**Selection by change in volume per atom among yttrium-doped crystals**

This entry records a search among 8 yttrium-doped crystals for one with a change in volume per atom of 1.241 %, to within 0.100 %. Candidates are calculated one after another using MACE-MPA-0 in MACE.

For each candidate, the distance to the site's neighbours is available from earlier work and is summarised here.

| candidate | crystal structure | defect | mean distance to neighbours (Å) |
|---|---|---|---|
| ZrHf3O8 | Pmm2 | Y-doped, cell of 24 atoms | 2.27 |
| CaSc2SnO6 | R3 | Y-doped, cell of 40 atoms | 2.27 |
| CaMgSi | Pnma | Y-doped, cell of 24 atoms | 3.25 |
| SrTaNO2 | C2/m | Y-doped, cell of 40 atoms | 2.82 |
| ZrTiMoSi6 | P2 | Y-doped, cell of 36 atoms | 2.80 |
| Al2GaInN4 | P3m1 | Y-doped, cell of 32 atoms | 2.18 |
| ZrSiO4 | I4_1/amd | Y-doped, cell of 48 atoms | 2.34 |
| ThSi | Pnma | Y-doped, cell of 32 atoms | 3.07 |

For yttrium-doped crystals, previous results indicate that the change in volume per atom is mostly smaller when the distance to the site's neighbours is larger. This is used to order the candidates.

1. First, Y-doped ZrSiO4 was calculated, giving 1.643 %.
2. The value lies above the target. The next calculation was for Y-doped SrTaNO2, which has a larger distance to the site's neighbours (2.82 Å), and the result was −0.913 %.
3. As the value is too low, the search moved to a smaller distance to the site's neighbours, choosing Y-doped ZrTiMoSi6 (2.80 Å). The calculation gave 1.211 %.

This identifies the crystal in question, and no further candidates were examined.